**Searching among crystals that contain oxygen for a crystal with a chosen elastic constant C11**

Among 11 crystals that contain oxygen, one with an elastic constant C11 of 289.92 GPa within 10.00 GPa is sought. The calculations use MACE-MPA-0 in MACE, one candidate at a time. Listed here is formation energy for the candidates, as found in earlier calculations.

| candidate | structure | formation energy (eV/atom) |
|---|---|---|
| YBO3 | cubic perovskite | -2.40 |
| CaZnCd2O4 | P3m1 | -1.67 |
| Ba2Zr3SnO9 | P4/mmm | -3.06 |
| Ba3HfPb2O9 | P4/mmm | -2.39 |
| BaSr2CaSb2O | I4mm | -1.59 |
| KNa2AuO2 | I4mm | -1.15 |
| CsLiBi2O6 | R3 | -1.16 |
| Hf2ZnCuO6 | R3 | -2.53 |
| BeSO4 | I-4 | -2.01 |
| Ba3Au2O6 | I4/mmm | -1.57 |
| NaScZr2O6 | Fm-3m | -2.78 |

Guiding the choice is a rule from earlier results for crystals that contain oxygen: as formation energy rises, elastic constant C11 mostly falls.

The first candidate is KNa2AuO2, with an elastic constant C11 of 65.55 GPa. Since the result is too low, Hf2ZnCuO6 is chosen next for its lower formation energy of -2.53 eV/atom, and it gives 229.88 GPa. Joining the last two results by a straight line gives a formation energy of about -3.03 eV/atom. Ba2Zr3SnO9, with -3.06 eV/atom, is nearest among those left and yields 285.49 GPa. The search is complete after three runs, since this crystal meets the target.